## Matching a chosen volume per atom within crystals of four elements

Runs with PBEsol in VASP are made on 10 crystals of four elements, one candidate at a time, to find one with a volume per atom of 16.203 Å³ to within 0.600 Å³.

For guidance, the known mean atomic mass of each candidate:

| candidate | mean atomic mass (u) |
|---|---|
| Ga4AsPN2 (P-42m) | 51.6 |
| ScGaCu2O4 (R-3m) | 38.2 |
| ZnAl3Pd2Pt2 (Fmm2) | 93.7 |
| CdGePbSe4 (I-4) | 101.2 |
| Ba2CdSe2F2 (P-4m2) | 83.3 |
| Ti2SiSnO8 (Pmmm) | 30.9 |
| TiNbMo2N4 (P3m1) | 48.6 |
| ZrTi2GeO8 (Cm) | 32.3 |
| Li2La2GaSi2 (Cmc2_1) | 59.7 |
| SrGaBO4 (Pnma) | 33.2 |

The choice is steered by earlier results for crystals of four elements, in which mean atomic mass and volume per atom mostly rise together, a higher mean atomic mass going with a larger volume per atom.

The first candidate is Li2La2GaSi2, and its volume per atom comes out as 21.030 Å³. Since that is too high, ScGaCu2O4 is run next for its lower mean atomic mass (38.2 u). It gives 11.791 Å³. A straight line through the last two results puts the target at a mean atomic mass of about 48.5 u. Of those left, TiNbMo2N4 (48.6 u) is nearest, and it gives 9.930 Å³. TiNbMo2N4 does not follow the rule of thumb: its result is further from the target. Mean atomic mass alone is not enough to guide the choice, and we go on. Since that is too low, Ga4AsPN2 is run next for its higher mean atomic mass (51.6 u). It gives 15.880 Å³. This crystal is the one sought, and the search ends.